Selection of a crystal by minimum optical phonon frequency from crystals of space group Imm2 that contain phosphorus

To identify which of 12 crystals of space group Imm2 that contain phosphorus reaches a minimum optical phonon frequency of 194.16 cm⁻¹, within 6.00 cm⁻¹, the candidates are calculated in turn with PET-OMat-S in UPET.

Values of the bulk modulus, obtained in earlier calculations, are given for each candidate in the following table.

\begin{tabular}{lr}
\hline
candidate & bulk modulus (GPa) \\
\hline
AlGa2Sb2P & 53 \\
AlIn2As2P & 57 \\
AlGa2In2P5 & 70 \\
Al5As4P & 70 \\
NbVP2 & 166 \\
Al5AsP3N & 90 \\
In5AsP3N & 63 \\
Al2GaP3 & 79 \\
Ga5AsP3N & 82 \\
Al5As2P3 & 76 \\
TiVP2 & 143 \\
AlGaInP3 & 72 \\
\hline
\end{tabular}

Earlier results for crystals of space group Imm2 that contain phosphorus show that a higher bulk modulus mostly goes with a higher minimum optical phonon frequency. This is used to guide the choice.

As the first candidate, Ga5AsP3N is calculated, and its minimum optical phonon frequency comes out as 65.45 cm⁻¹.

The result falls short of the target, and a candidate with a higher bulk modulus is therefore chosen, namely NbVP2 (166 GPa). It yields 190.88 cm⁻¹.

With this result, the search is concluded. This crystal meets the target.